This search looks for the thickness of a film with (110) faces that brings the density of states near the Fermi level of ScAl (CsCl type) to 1.025 states/eV per atom within 0.030 states/eV per atom, using FLEUR with PBEsol. The settings available for a run are 7.1, 11.8, 16.6 and 21.3 Å, and nothing in between.

We start at 16.6 Å and get 0.556 states/eV per atom.

Too low so far. A second run at 7.1 Å will show which direction to take, and it gives 1.033 states/eV per atom.

Since the value is within the tolerance, the workflow stops at this point.